Calculations with PET-OMAD-S in UPET determine at which pressure the mean nearest-neighbour distance of YCuO2 (P6_3/mmc) reaches 1.9058 Å within 0.0020 Å. Computations were restricted to 0, 3, 6, 9 and 12 GPa.

We start at 0 GPa, which gives 1.9184 Å. The current value is too high, and pressure usually brings the atoms closer together. Accordingly, 3 GPa is tried next and yields 1.9065 Å. This is within tolerance of the target, and the search ends.